# Locating the biaxial strain in the (001) plane at which Li2CN2 (I4/mmm) reaches a set in-plane stress

The question for Li2CN2 (I4/mmm) is which biaxial strain in the (001) plane gives an in-plane stress of 1.581 GPa within 0.200 GPa. Runs with r2SCAN in VASP 6.6.1 settle it. The available runs cover -3, -1.5, +1.5 and +3 % and no other settings.

The first run, at +3 %, gives 1.912 GPa. Setting −1.5 % is tried next and gives −0.942 GPa. The choice follows from the last result being too high, since more stretching needs more tensile stress. The target sits between the runs at −1.5 % and +3 %. At +1.5 %, between them, the value is 0.987 GPa. Neither +1.5 % nor +3 % meets the tolerance, although the target of 1.581 GPa lies between their results and the two settings are neighbours. The closest result is 1.912 GPa, from +3 %. Drawing a straight line between both results gives about +2.5 % for the target.